## Which pressure gives the wanted mean nearest-neighbour distance for CaCN2 (R-3m)

The question was which pressure brings the mean nearest-neighbour distance of CaCN2 (R-3m) to 1.5254 Å, give or take 0.0010 Å. I answered it with PBE runs in VASP. Keep in mind that the settings are limited to 0, 2, 4, 6 and 8 GPa.

At 0 GPa, the result was 1.5479 Å. So far the value is too high. Since pressure usually brings the atoms closer together, the next setting should be 2 GPa. It gives 1.5396 Å.

A straight line through the last two runs reaches the target at about 5.4 GPa. The nearest available setting is 6 GPa. It gave 1.5257 Å. This lies within the tolerance of the target. The search took three runs.

Below is each run I described, in the same order.

| pressure (GPa) | mean nearest-neighbour distance (Å) |
|---|---|
| 0 | 1.5479 |
| 2 | 1.5396 |
| 6 | 1.5257 |